This section determines which pressure brings the minimum direct gap of AlGaInN3 (P3m1) to 0.811 eV within 0.005 eV, using PBEsol in VASP. All calculations start from structures relaxed beforehand with PBE. Calculations are available only at 0, 1.5, 3 and 6 GPa.

The first run, at 6 GPa, gives 0.859 eV. A value that is too high at the extreme setting of the range leaves only one direction open. The search continued with 1.5 GPa and obtained 0.782 eV. A straight line through the previous two results crosses the target at about 3.2 GPa. Taking the nearest available setting, 3 GPa, yields 0.809 eV. This meets the target 0.811 eV within the tolerance, and no further run is needed.

For reference, the runs described above are listed below in the sequence in which they were made.

```
pressure (GPa)	minimum direct gap (eV)
6	0.859
1.5	0.782
3	0.809
```